Task: find the biaxial strain in the (001) plane at which the volume per atom of InCuGeSe4 (I-4) reaches 25.38 Å³, within 0.04 Å³. Calculations with r2SCAN in GPAW answer this. Runs are possible only at -2, -1, 0, +1 and +2 %.

The first run, at +2 %, gives 26.12 Å³. So far the result is too high, and stretching a crystal usually gives it more volume. That points to 0 %, which gives 25.72 Å³.

The last two results, joined by a straight line, point to about -1.7 %. At -2 %, the closest setting, the value is 25.29 Å³. With the target bracketed by -2 % and 0 %, -1 % is tried next. Result: 25.50 Å³. With -2 % and -1 % adjacent and the target of 25.38 Å³ between their results, the search can go no further. Each misses the tolerance. The closer one is -2 %, giving 25.29 Å³. A line through both results meets the target at about -1.6 %.

Below, each run from the text above appears in sequence.

| strain (%) | volume per atom (Å³) |
|---|---|
| 2 | 26.12 |
| 0 | 25.72 |
| -2 | 25.29 |
| -1 | 25.50 |